A maximum zone-centre phonon frequency without LO shift of 1092 cm⁻¹, within 6 cm⁻¹, was sought for SiO2 (rutile) by varying the biaxial strain in the (001) plane. All runs were performed with non-SCC DFTB in DFTB+. Only the values -2, -1, 0, +1 and +2 % can be sampled in the calculations.

Initially, a value of 1064 cm⁻¹ was obtained at 0 %. As the value was too low and the direction of change was not yet known, a second run was made at -1 %. It gave 1096 cm⁻¹. The search was concluded at -1 %, where 1096 cm⁻¹ meets the target, after two runs. Between the runs, exactly 1092 cm⁻¹ is reached by interpolation at about -0.88 %.